### InNi2 (P6_3/mmc): finding the pressure that gives the wanted volume per atom

At what pressure does the volume per atom of InNi2 (P6_3/mmc) reach 13.758 Å³, within 0.030 Å³? We answer this with PBE calculations in VASP 6.6.1. Keep the available settings in mind. They are 0, 2, 4 and 6 GPa, and nothing in between.

The first try is at 0 GPa, and it gives 14.161 Å³. With the value too high, we look to what we know: pressure lowers the volume per atom. This points to 4 GPa, which gives 13.766 Å³. That falls within the tolerance. We are done after two runs.